Finding the biaxial strain in the (10-10) plane that gives AlInCu2O4 (P-3m1) a chosen volume per atom

For AlInCu2O4 (P-3m1), we search for the biaxial strain in the (10-10) plane that gives a volume per atom of 12.069 Å³ within 0.030 Å³. The calculations use PBEsol in Quantum ESPRESSO 7.5. The available settings are -1.5, 0, +1.5 and +3 %, and no others.

Our first run uses 0 % and returns 11.705 Å³. The current result is too low. It is known that stretching a crystal usually gives it more volume. The search accordingly steps to +1.5 %, where the value becomes 11.870 Å³. Drawing a straight line through the last two results, we expect the target at about +3.3 %. The nearest setting, +3 %, yields 12.072 Å³. The result meets the target within the tolerance, and the search stops after three runs.